Aim of this experiment: find the strain along [100] under uniaxial stress that brings the density of Ta2O5 (Pmm2) to 8.282 g/cm³ (tolerance 0.005 g/cm³). Method: PBE, as implemented in VASP. Each run must use one of the settings -1.5, -1, -0.5 and 0 %. Other settings are not available.

At 0 %, the first calculation gives 8.215 g/cm³.

Known from physics: stretching a crystal usually lowers its density. With the current value too low, the search moves to −1 % and obtains 8.283 g/cm³.

The result is within the tolerance, which completes the search. In total we made two runs.